Sought: a crystal among 9 crystals of space group Cc that contain arsenic whose band gap is 1.363 eV, within 0.050 eV. The band gap is obtained with HSE06@PBE in GPAW, for one candidate at a time. Prior to these calculations, all structures were relaxed with PBE. The mean atomic mass of each candidate is already known and is listed below.

```
candidate  mean atomic mass (u)
AlGa2As3                     65
AgHgAsS3                     80
Al3As2P                      44
AlIn2As3                     80
LiAsSe2                      60
Ga3AsP2                      58
InHgAsS3                     81
AsPO5                        27
Al3AsP2                      36
```

Among crystals of space group Cc that contain arsenic, a higher mean atomic mass has mostly been found together with a smaller band gap in earlier results, and the selection was guided accordingly.

First, Al3As2P is calculated, giving a band gap of 2.172 eV. A crystal with a higher mean atomic mass is required, as the last value is too high. Ga3AsP2, whose mean atomic mass is 58 u, yields 1.891 eV. Since the value is too high, a candidate with a higher mean atomic mass is chosen. AlGa2As3 (65 u) gives 1.352 eV. The target of 1.363 eV is matched within the tolerance by this crystal, and the search was closed after three runs.